For CdCl2 (R-3m), the number of layers is varied until the band gap is within 0.02 eV of 5.10 eV. The runs use HSE06@PBE in GPAW 26.7.0. The crystal structures were relaxed with r2SCAN+D3(BJ) before these calculations. Only the following settings can be computed: 1, 2, 3 and 5 layers.

The first run, at 5 layers, gives 4.91 eV.
Starting from an extreme setting gave a value that is too low. That leaves settings on one side only, and the next run, with 2 layers, gives 5.09 eV.
This run is within the tolerance. No further settings are tried.